The ionisation energy of HfS2 (CdI2 type) is to be brought to 6.595 eV, within 0.006 eV, by choosing the number of layers. Calculations use LDA in PySCF 2.15.1. Structure relaxation had been done separately with PBE+D3(BJ). Only the settings 1, 2, 3 and 5 layers are available for calculation.

The search starts at 1 layer, which gives 6.642 eV.

At the starting setting, which lies at one end of the range, the value came out too high. All remaining candidates lie on one side of this setting. Of these, 3 layers was run next. Its result is 6.591 eV.

The deviation from 6.595 eV is within the tolerance. In total, the search took two runs.